For AuPd (R-3m), the biaxial strain in the (10-10) plane is adjusted until the Fermi velocity comes to 5.04 ×10⁵ m/s, within 0.01 ×10⁵ m/s. The Fermi velocity is calculated with PBEsol in Quantum ESPRESSO. Runs are available only at -1.5, -1, -0.5 and 0 %.

The first run, at 0 %, gives 5.19 ×10⁵ m/s.

The starting setting was the most extreme one available. Its value exceeded the target. Settings on the far side do not exist, so the search moved the other way. With -1 %, the value is 5.11 ×10⁵ m/s.

A straight line through the last two results meets the target near -1.88 %. The run at -1.5 % gives 5.05 ×10⁵ m/s.

No further runs are needed. The tolerance is met.